Determination of the strain along [111] under uniaxial stress at which Al3Co (Cu3Au type) reaches a specified density

This entry records the search for the strain along [111] under uniaxial stress at which the density of Al3Co (Cu3Au type) reaches 4.140 g/cm³, within 0.006 g/cm³. Each run is an MEAM calculation performed in LAMMPS. Calculations are available only at the following settings: -3, -1.5, 0, +1.5 and +3 %.

The first run, at 0 %, gives 4.205 g/cm³. So far the result is too high. It is known that stretching a crystal usually lowers its density. The search therefore moves to +1.5 %, which yields 4.172 g/cm³. Linear estimation from the two latest results suggests a setting of about +3.0 %. The nearest one available, +3 %, returns 4.136 g/cm³. With this result inside the tolerance, the search is complete after three runs.